## Effect of pressure on the lattice parameter c of YNbCoAu (Amm2)

To find the pressure that gives YNbCoAu (Amm2) a lattice parameter c of 11.13 Å (within 0.03 Å), we ran a series of MACE-MPA-0 calculations in MACE. For this question, the choice is limited to 0, 3, 6 and 12 GPa, since those are the only settings at which runs are possible.

A first calculation at 0 GPa returns 11.25 Å. The current value is too high, and pressure usually shortens the lattice parameters. This points to 6 GPa as the next setting. The run gives 11.04 Å.

A linear estimate from the last two runs puts the target near 3.4 GPa. We run at 3 GPa, the closest available setting, and get 11.14 Å. This falls inside the tolerance, so no further runs are needed. In total the search took three runs.